The question is which strain along [001] under uniaxial stress brings the volume per atom of TiVO4 (I-4m2) to 11.273 Å³, within 0.005 Å³. Calculations with PBE in Quantum ESPRESSO 7.5 answer it. The available settings are -1, -0.5, 0, +0.5 and +1 %. No others can be run.

The first run, at -0.5 %, gives 11.301 Å³. The value so far is too high. It is known that stretching a crystal usually gives it more volume. This points to -1 %. The run there gave 11.275 Å³. The result lies within the tolerance. No further runs are needed.